In this part we want to find which of 10 crystals of 5 elements has a volume per atom of 13.71 Å³, within 0.60 Å³. The volume per atom is calculated for one candidate at a time with LDA in SIESTA.

The known mean atomic mass values of the candidates are these:

```
candidate      structure  mean atomic mass (u)
Cd2Hg2TeSeS2        Amm2                   112
Zn2AlAgSe2S2        Fmm2                    61
NbWTe2SeS           P3m1                   107
CdCu2SnSe3S           Cm                    78
KZrTiSnO6             Cm                    39
NbW3TeSe4S3           Cm                    99
Bi3Sb3Te6SeS2         Cm                   127
Ga2In2SbAsP2          Pm                    78
BaCaScTaO6         F-43m                    50
Sc2AlGaInN5         Imm2                    37
```

Earlier results for crystals of 5 elements show that those with a higher mean atomic mass mostly have a larger volume per atom. We used this to guide which candidate to try.

The first candidate is Ga2In2SbAsP2, and its volume per atom comes out as 24.93 Å³.

The value is above the target, so we picked Sc2AlGaInN5, which has a lower mean atomic mass (37 u). Its result is 10.39 Å³.

Following a straight line through the last two points, the target should be at a mean atomic mass of roughly 46 u. BaCaScTaO6 (50 u) is the closest remaining candidate, and it gives 12.91 Å³.

A straight line through the last two results puts the target at a mean atomic mass of about 54 u. Of the candidates left, Zn2AlAgSe2S2 comes nearest (61 u), and it gives 21.28 Å³.

In the end the search came up empty. To hit 13.71 Å³, we would need a crystal whose mean atomic mass is between 50 u and 61 u, going by the trend in our results and the rule we followed. There is no untried candidate in that range, so we stopped after four runs. The closest value we saw was 12.91 Å³, for BaCaScTaO6.